For TeO3 (R-3c), the strain along [0001] under uniaxial stress is varied until the band gap comes within 0.01 eV of 3.32 eV. All runs use M06-SX in VASP. The geometries used here come from an earlier relaxation with r2SCAN. Runs are available only at 0, +1, +2 and +3 %.

The first run, at 0 %, gives 3.40 eV. The first run sat at the edge of the available settings. It came out too high. Settings on only one side are left to try. The run with +1 % gives 3.32 eV. This lies close enough to the target of 3.32 eV. The search stops after two runs.